Aim: find which of 12 crystals of space group Pm reaches a band gap of 1.87 eV, give or take 0.09 eV. Method BLYP, program VASP, one crystal at a time. The geometries come from an earlier relaxation with PBEsol.

I already have the mean atomic mass for each of them:

```
candidate     mean atomic mass (u)
TaSbO5                          55
GaIn3Sb2N2                      86
Ni2PdPtGe4                      89
Cu5Au3Sn8                      116
HfTiSiGeO8                      38
GaIn3Sb4                       113
HfSiGe2O8                       40
SiGe2SnO8                       35
AlIn3N4                         53
Ga3AlN4                         37
Cs2Ag4IBrCl4                    87
HfTi2SiO8                       36
```

My choice follows earlier results for crystals of space group Pm, in which a higher mean atomic mass mostly came with a smaller band gap.

Run 1 is HfTi2SiO8, giving 1.77 eV. Since the value is too low, I pick SiGe2SnO8, whose mean atomic mass is lower at 35 u. Result: 1.86 eV. That is the one. I stop here.